Among 10 crystals of four elements, I look for one with a Young's modulus of 295.82 GPa, within 7.00 GPa, calculating one candidate at a time with SevenNet-0+D3(BJ) in SevenNet 0.13.0.

Here is the mean nearest-neighbour distance for each candidate, as known from earlier calculations.

<table>
<tr><th>candidate</th><th>mean nearest-neighbour distance (Å)</th></tr>
<tr><td>NaZr2BiO6 (P4/mmm)</td><td>2.226</td></tr>
<tr><td>Al4GaSb2P3 (R3m)</td><td>2.423</td></tr>
<tr><td>GaTlBi2O6 (P-6m2)</td><td>2.135</td></tr>
<tr><td>LuAl2GaO6 (C2/m)</td><td>1.850</td></tr>
<tr><td>Li4Si3GeO10 (P1)</td><td>1.702</td></tr>
<tr><td>Al2Ga2Sb3As (Cm)</td><td>2.563</td></tr>
<tr><td>Ga4SbAsP2 (Pmm2)</td><td>2.407</td></tr>
<tr><td>MgZnCd2S4 (P3m1)</td><td>2.424</td></tr>
<tr><td>Al2GaB3N6 (Cm)</td><td>1.661</td></tr>
<tr><td>In2SiGeO7 (Imma)</td><td>1.904</td></tr>
</table>

Earlier results for crystals of four elements show that those with a larger mean nearest-neighbour distance mostly have a lower Young's modulus, and I use that to guide the choice.

Al4GaSb2P3 goes first, at 59.89 GPa.

That is too low, so I take a crystal with a smaller mean nearest-neighbour distance next: Li4Si3GeO10, whose mean nearest-neighbour distance is 1.702 Å. It gives 104.52 GPa.

The result falls short, so a crystal with a smaller mean nearest-neighbour distance comes next. For Al2GaB3N6 (1.661 Å) I get 293.35 GPa.

This lies within the tolerance, so the search ends with this crystal after three runs.